The question considered here is which of 14 crystals of space group P4mm reaches a maximum zone-centre phonon frequency without LO shift of 345.5 cm⁻¹ to within 30.0 cm⁻¹. Calculations in GPAW with PBE address it, candidate by candidate.

Values of the mean nearest-neighbour distance, obtained in earlier calculations, are available for all candidates and are given below.

```
candidate  mean nearest-neighbour distance (Å)
MgHfO3                                   2.032
TiSnPb2O6                                2.064
MnAlNiPd                                 2.551
NaAgHI                                   2.499
ZrTiSn2O6                                2.004
SrTi2SnO6                                1.992
BaTiO3                                   2.095
RbNaHI                                   2.682
BaMg2AsP                                 2.702
Cs2BrCl                                  3.706
BaPd2AsP                                 2.665
K2Ca2AsP                                 3.038
Mg2ZnCdO4                                2.111
CsTlBrCl                                 3.210
```

In selecting candidates, use is made of the observation, based on earlier results for crystals of space group P4mm, that a larger mean nearest-neighbour distance is mostly associated with a lower maximum zone-centre phonon frequency without LO shift.

The calculation for ZrTiSn2O6, taken first, gives 782.5 cm⁻¹. To lower the result, a candidate with a larger mean nearest-neighbour distance is selected, namely K2Ca2AsP (3.038 Å). It yields 233.6 cm⁻¹. A linear estimate from the last two results puts the target near a mean nearest-neighbour distance of 2.827 Å. The closest remaining candidate is BaMg2AsP (2.702 Å), which yields 363.0 cm⁻¹. The deviation from the target lies within the tolerance. This crystal is accordingly the one sought, found after three runs.